At which thickness of a film with (10-10) faces does the mean nearest-neighbour distance of ZnO (wurtzite) reach 1.9291 Å, within 0.0030 Å? I answer this question with calculations using PET-OMAD-S in UPET 0.3.1. The available data are limited to the settings 5.6, 8.4, 11.2 and 14 Å.

A first calculation at 11.2 Å yields 1.9167 Å. The result falls short of the target. To learn which way to proceed, I ran a second calculation at 14 Å, with the result 1.9273 Å. This lies within the tolerance of the target, so I end the search here, after two runs.